Objective: a formation energy of -0.086 eV/atom ± 0.010 eV/atom for In3Os (P4_2/mnm), reached by adjusting the share of Os replaced by Fe. Method: r2SCAN, run in VASP. The available settings are limited to 0, 25, 50 and 100 %, and no runs are possible in between.

Run 1 at 100 %: 0.136 eV/atom. Setting 25 % was chosen next. The first run, at the end of the available range, had given a value above the target, which leaves only settings on one side. The run with 25 % gives -0.023 eV/atom.

The change was in the right direction but too small, so 0 % is run next and gives -0.079 eV/atom. That meets the target of -0.086 eV/atom within the set tolerance, so no further runs are needed.